The question was which of 11 crystals that contain zinc reaches a bulk modulus of 67 GPa within 3 GPa, and we answered it by calculating one candidate at a time with SevenNet-0 in SevenNet 0.13.0.

Earlier calculations provide the mean nearest-neighbour distance for the candidates, as summarised in the table.

```
candidate   structure  mean nearest-neighbour distance (Å)
Zn2InAgS4       I-42m                               2.4175
Mg2Zn3O5        I-4m2                               1.9977
MgZn5S6            R3                               2.3688
NaLiZn3Te4      P-43m                               2.7266
Zn2CdSnO4          Pm                               2.0581
Mg3Zn2CdS6         Pm                               2.4162
Zn2SnPbAs4       Ama2                               2.5558
ZnAg2PbS4       I-42m                               2.4419
ZnGe2O5           P-1                               1.8323
Mg3ZnCdO5        P2/m                               2.1486
ZnCdSiGeO6         R3                               1.8836
```

Among crystals that contain zinc, a larger mean nearest-neighbour distance has mostly gone with a lower bulk modulus in earlier results, and this guides which candidate to try.

We started with NaLiZn3Te4, which gives 31 GPa. The value is below the target, and the next candidate therefore has a smaller mean nearest-neighbour distance. For ZnAg2PbS4, with 2.4419 Å, the result is 57 GPa. A linear estimate from the last two results points to a mean nearest-neighbour distance of about 2.3324 Å. Among those left, MgZn5S6 (2.3688 Å) is closest, with a result of 67 GPa. The target, 67 GPa, is thus matched within the tolerance, and the search ends with this crystal after three runs.